We want the pressure at which InTe (rock salt) has a Fermi velocity of 10.118 ×10⁵ m/s, give or take 0.050 ×10⁵ m/s. The runs below use PBE+D3 in CP2K 2026.2. Only the following settings are available for the runs: 0, 1, 2, 3 and 4 GPa.

Starting at 0 GPa, the run gives 9.529 ×10⁵ m/s. Too low on the first try, and that try was already at one end of the range. So the remaining candidates all lie on one side, and the next run uses 1 GPa, giving 9.819 ×10⁵ m/s.

Drawing a straight line through the last two points puts the target near 2.0 GPa. The closest setting I can use is 2 GPa, and it gives 10.084 ×10⁵ m/s. The result is within the tolerance around the target, which ends the search after three runs.